Selecting from crystals of space group R-3m by volume per atom

The task is to find, among 9 crystals of space group R-3m, one whose volume per atom equals 26.37 Å³ within 0.70 Å³. Calculations with LDA in GPAW are done one candidate at a time. The mean atomic mass requires no new calculation. The table shows it for every candidate.

| candidate | mean atomic mass (u) |
|---|---|
| LiYS2 | 40 |
| LiYSe2 | 63 |
| Cd2SeS | 84 |
| Li4BrN | 20 |
| Pb2TeSe | 155 |
| Sc | 45 |
| Au2ICl | 139 |
| NaBiTe2 | 122 |
| YOF | 41 |

We draw on earlier results for crystals of space group R-3m. In these, a higher mean atomic mass usually comes with a larger volume per atom. The search is guided accordingly.

The starting candidate is YOF. The value obtained is 12.31 Å³. The result lies below the target. We therefore turn to a crystal with a higher mean atomic mass: Au2ICl, at 139 u. Its value is 22.25 Å³. The value is too low. A higher mean atomic mass is called for, so Pb2TeSe comes next (155 u). The result is 29.73 Å³. The search ends here without a match. The results so far, together with the rule that guided the search, place the wanted crystal at a mean atomic mass between 139 u and 155 u. None of the untried candidates lies in that range. The closest result was that of Pb2TeSe, at 29.73 Å³.